Here the task is to find which biaxial strain in the (110) plane gives FeNi (P4/nmm) a Fermi velocity of 3.48 ×10⁵ m/s, within 0.01 ×10⁵ m/s, and r2SCAN calculations in VASP do the work. All crystal structures had been relaxed with PBE before these calculations were run. Now, runs can be done at -2, -1, 0, +1 and +2 %, but not at any other setting.

Our opening run at 0 % yields 3.39 ×10⁵ m/s.

That is too low, and from a single run we can't tell which way to move, so the second run goes at -1 %. It gives 3.30 ×10⁵ m/s.

From the last two runs, a straight line suggests about +1.0 %. So +1 % is next, being the nearest we have, and it comes out at 3.46 ×10⁵ m/s.

That moved the right way but not far enough, so we go further, to +2 %, and get 3.48 ×10⁵ m/s.

That meets the target. At +2 % we have 3.48 ×10⁵ m/s, and it took four runs to get there.

If you want the whole sequence at a glance, every run so far is in the table below, in the order it was made.

| strain (%) | mean Fermi velocity (×10⁵ m/s) |
|---|---|
| 0 | 3.39 |
| -1 | 3.30 |
| 1 | 3.46 |
| 2 | 3.48 |